Among 15 crystals that contain scandium, one was sought whose volume per atom came to 19.77 Å³, to within 0.40 Å³. The candidates were calculated one by one with PBEsol, using GPAW. Already known for all candidates was the mean atomic mass, as shown in the following table.

```
candidate     structure  mean atomic mass (u)
ScCuF4             R-3m                  30.7
ScTaGe2O6         Fm-3m                  46.7
ScNbPb2O6        P4/mmm                  64.8
ScAgO2         P6_3/mmc                  46.2
Sc2Ge3Te3Se3       C2/m                  84.3
ScPt2W             Amm2                 154.7
ScCu2Pd          P4/mmm                  69.6
ScAl2N3            P3m1                  23.5
SrSc2TiO6        P4/mmm                  32.1
ScTaPb2O6         Fm-3m                  73.6
Sc3AlC            Pm-3m                  34.8
LuScAl2O6         P-6m2                  37.0
NaScInHg         P4/nmm                  95.8
LuScGaAu          F-43m                 121.7
ScFe2BiO6            R3                  46.2
```

Previous results had indicated that, among crystals that contain scandium, a higher mean atomic mass usually meant a larger volume per atom, and candidates were chosen with this in view. A first calculation, for ScNbPb2O6, gave a volume per atom of 13.23 Å³. As the value was below the target, LuScGaAu was calculated next, having a higher mean atomic mass, 121.7 u. It gave 19.93 Å³. This crystal matched the target, and the search was complete after two runs.